The question here is at which pressure the lattice parameter a of LaAlO3 (R-3c) reaches 5.2866 Å, within 0.0050 Å. We answer it with SCAN calculations in VASP. The available settings are limited to 0, 3, 6, 9 and 12 GPa.

Our first try is at 0 GPa, which gives 5.3572 Å. Our current value is too high, and pressure usually shortens the lattice parameters. The search therefore moves to 6 GPa, which gives 5.3074 Å.

A linear estimate from the last two runs points to about 8.5 GPa. The nearest setting we can use is 9 GPa, and it gives 5.2845 Å. That is within the tolerance, so the search ends here.